## Biaxial strain in the (001) plane as a route to a target minimum direct gap in BaSrZr2O6 (Amm2)

At which biaxial strain in the (001) plane does the minimum direct gap of BaSrZr2O6 (Amm2) reach 3.20 eV, within 0.02 eV? Calculations with PBEsol in GPAW 26.7.0 answer this. A run can be set up at 0, +1.2, +2.4 and +3.6 %, but not at any other setting.

The search starts at 0 %. The result is 3.48 eV. The result of the first run, taken at an end of the available settings, is too high. This leaves the settings on one side only. With +1.2 %, the calculation gives 3.39 eV. A straight line through the last two points crosses the target at about +3.7 %. Of the available settings, +3.6 % is nearest. It gives 3.05 eV. A straight line through the last two runs reaches the target at about +2.5 %. The nearest available setting is +2.4 %, which gives 3.20 eV. This is within the tolerance. The search is complete.